The pressure at which the density of states near the Fermi level of ScIn2AsP2 (P-6m2) reaches 0.180 states/eV per atom, within 0.005 states/eV per atom, is sought here by calculations with PBE+D3(BJ) in VASP 6.6.1. The settings considered here are restricted to 0, 1.5, 3 and 4.5 GPa.

The search is begun at 4.5 GPa, where 0.223 states/eV per atom is found.

Since the result at the outermost setting already exceeded the target, only settings on one side were left. The calculation was then repeated with 1.5 GPa, which gave 0.144 states/eV per atom.

From a straight line through the two most recent results, the target is expected at about 2.9 GPa. The run is made at 3 GPa, the nearest available setting, and gives 0.182 states/eV per atom.

With this value, the target of 0.180 states/eV per atom is met within the tolerance, so the search was ended after three runs.